Using PBE in VASP, candidates from 11 crystals of space group P6_3mc that contain copper are calculated in turn to find a volume per atom of 19.90 Å³, within 0.20 Å³.

Candidates with their known mean atomic mass:

| candidate | mean atomic mass (u) |
|---|---|
| Sr3Cd4Co3Cu5 | 80 |
| GaCuBiI | 117 |
| CuS | 48 |
| Zn2CuO3 | 40 |
| Mg2NiCu | 43 |
| MnInCu4 | 71 |
| TaCuS2 | 77 |
| NiCu4Sn | 72 |
| TiCuSn | 77 |
| LiHo4Fe4Cu3 | 90 |
| Ca3Ni3Cu5Sn4 | 73 |

In crystals of space group P6_3mc that contain copper, mean atomic mass is a useful guide, since earlier results mostly pair a higher mean atomic mass with a larger volume per atom.

Zn2CuO3 is calculated first and gives 12.20 Å³. To raise the result, the next crystal has a higher mean atomic mass: Ca3Ni3Cu5Sn4, at 73 u. Its calculation gives 18.31 Å³. A linear estimate from the last two results points to a mean atomic mass near 82 u. The closest remaining candidate is Sr3Cd4Co3Cu5, at 80 u, which gives 19.78 Å³. The search ends here, with this crystal as the answer.